**Candidate search by bulk modulus across crystals that contain zinc**

To find which of 16 crystals that contain zinc reaches a bulk modulus of 44 GPa (within 3 GPa), candidates were run one by one with PBEsol in GPAW. Below are the candidates with their volume per atom, obtained in earlier calculations.

| candidate | structure | volume per atom (Å³) |
|---|---|---|
| Li2ZnGe | F-43m | 14.2 |
| MnZn2Au | P4/mmm | 14.1 |
| ZnBeGeSnP4 | I-4 | 19.8 |
| ZnCdO2 | P-4m2 | 13.8 |
| Li2ZnIr | F-43m | 13.1 |
| Zn3Cd3Se2S4 | P3m1 | 22.9 |
| ZnIn4CdO8 | F-43m | 13.3 |
| Mg3ZnS4 | Pm-3m | 17.0 |
| MgZn2Se3 | P3m1 | 23.6 |
| Zn4TeSe2S | Pm | 22.8 |
| Zn4TeSe3 | Amm2 | 23.6 |
| ZnCd3Te4 | P-43m | 32.3 |
| Zn2Si | antifluorite | 16.4 |
| ZnCdO2 | P3m1 | 13.8 |
| ZnHgS2 | P3m1 | 22.2 |
| YZn | R-3m | 24.0 |

As earlier results for crystals that contain zinc show, a larger volume per atom usually means a lower bulk modulus. Candidates are chosen with this in mind.

A first calculation for MnZn2Au returns 137 GPa. The value is above target. A larger volume per atom should help, so ZnCd3Te4 (volume per atom 32.3 Å³) was run next and gives 44 GPa. That matches the target of 44 GPa, and the search ends after two runs.